# Reaching a target volume per atom in GaN (wurtzite) through the biaxial strain in the (0001) plane

To find the biaxial strain in the (0001) plane at which GaN (wurtzite) has a volume per atom of 11.250 Å³ (within 0.020 Å³), I ran CHGNet 0.3.0+D3(BJ) calculations in the chgnet package. Calculations can only be done at -2.25, -1.5, -0.75 and 0 %.

A first calculation at 0 % returns 11.472 Å³.

So far the value is too high. The next setting follows from the fact that stretching a crystal usually gives it more volume, which points to −1.5 %. Its result is 11.261 Å³. That meets the target within the tolerance, and the search ends there.